**Identifying, among crystals that contain aluminium, a crystal with a given band gap**

Among 13 crystals that contain aluminium, a crystal with a band gap of 0.319 eV, within 0.060 eV, was sought by calculating the band gap of one candidate after another with PBE+D3 in Quantum ESPRESSO. All calculations start from geometries that had been relaxed with PBEsol. The table below gives the known mean atomic mass of every candidate.

```
candidate,structure,mean atomic mass (u)
Al2AsP,P-4m2,40.0
AlGaIn2N4,Cm,47.8
GaAlSb2,P3m1,85.1
AlInP2,R3m,50.9
AlSbAsP,P3m1,63.7
AlBSbN,R3m,43.4
SrAl2In2,Imm2,74.2
LiAlS2,R3m,24.5
AlBiAsP,P3m1,85.5
MgAl2O4,spinel,20.3
Al2Ga5SbAs6,R3m,69.6
AlCd2AgS4,Pmn2_1,61.0
AlInSbP,Pmm2,73.6
```

Among crystals that contain aluminium, a higher mean atomic mass has in earlier results mostly gone with a smaller band gap, which served as a guide in choosing the next candidate.

Starting with AlBiAsP, the calculation gives a band gap of 0.000 eV.

The result lies below the target, and the search moves to a lower mean atomic mass. For GaAlSb2 (85.1 u) the calculation yields 0.333 eV.

Its result meets the target of 0.319 eV within the tolerance, which identifies it as the crystal sought.